We want to find the biaxial strain in the (100) plane at which Sn4PbTe5 (I4/mmm) has a mean nearest-neighbour distance of 3.1620 Å, give or take 0.0020 Å. To do so, we run calculations with LDA in SIESTA. The calculations can only be carried out at a fixed set of settings, namely 0, +1, +2 and +3 %.

The search opens at 0 %, with a result of 3.1305 Å. The value so far is too low. Since stretching a crystal usually moves its atoms apart, the next setting to try is +2 %, on the side this points to. It gives 3.1619 Å. This is close enough to the target of 3.1620 Å, so the search stops after two runs.